The question here is at which biaxial strain in the (0001) plane the effective hole mass of In2SeS (P-6m2) comes within 0.005 mₑ of 0.219 mₑ. I answered it with PBE+D3(BJ) calculations in VASP 6.6.1. Calculations are possible at -1.6, -0.8, 0 and +0.8 % only, and at no other setting.

The first run, at 0 %, gives 0.183 mₑ.

Too low, but from one run alone I could not tell which way to move. A second run at -1.6 % gives 0.245 mₑ.

Drawing a straight line through the last two points puts the target at about -0.93 %. At -0.8 %, the closest available setting, the result is 0.217 mₑ.

The run at -0.8 % gives 0.217 mₑ and meets the target of 0.219 mₑ, after three runs.